The task is to find, among 12 crystals that contain lead, a crystal with an elastic constant C11 of 68.1 GPa, to within 9.0 GPa, calculating one candidate at a time with PBE in VASP 6.6.1.

Each candidate's formation energy is already known from earlier calculations, and the table below lists them:

| candidate | structure | formation energy (eV/atom) |
|---|---|---|
| SiPbO3 | cubic perovskite | −1.77 |
| PbTiO3 | cubic perovskite | −2.30 |
| PbTiO3 | P4mm | −2.34 |
| Sr3PbF8 | Pm-3m | −3.56 |
| PbZrO3 | cubic perovskite | −2.46 |
| CdPbTe2 | R-3m | −0.34 |
| HfPbO3 | cubic perovskite | −2.56 |
| ZnPb | CsCl type | 0.17 |
| CdPb2Te2Se | P-3m1 | −0.42 |
| BaPbSO6 | F-43m | −1.08 |
| SnPbBi2O6 | R-3 | −1.27 |
| SrPbO3 | cubic perovskite | −1.60 |

Among earlier results for crystals that contain lead, those with a higher formation energy mostly have a lower elastic constant C11, so that is what guides the choice here.

First up is Sr3PbF8, which gives 112.2 GPa. The value lies above the target. A crystal with a higher formation energy should help, so PbZrO3 (−2.46 eV/atom) is next, giving 294.6 GPa. That went the wrong way: PbZrO3 takes us further from the target, which shows the formation energy alone doesn't decide it. We keep going. We're above the target, so we pick ZnPb, whose formation energy of 0.17 eV/atom is higher. That gives 48.2 GPa. Following a straight line through the last two results lands at a formation energy near −0.04 eV/atom. CdPbTe2, at −0.34 eV/atom, is the nearest remaining match, and it gives 65.4 GPa. So this is the crystal we were looking for.